This search concerns ZnCu2GeTe4 (I-42m): which biaxial strain in the (100) plane gives a volume per atom of 28.220 Å³, within 0.030 Å³? Each run is a PET-OMat-S calculation in UPET. We can only run the calculations at -1, 0, +1 and +2 %.

Run one is at +2 %. It gives 28.457 Å³. The value so far is too high. Since stretching a crystal usually gives it more volume, we move to 0 %, which gives 28.010 Å³. From the last two runs, a linear estimate points to +0.9 %. Rounding to the nearest available setting, we run at +1 % and obtain 28.238 Å³. This is within the tolerance, so the search ends here.

Here is every run from the steps above, listed in the order we made them.

| strain (%) | volume per atom (Å³) |
|---|---|
| 2 | 28.457 |
| 0 | 28.010 |
| 1 | 28.238 |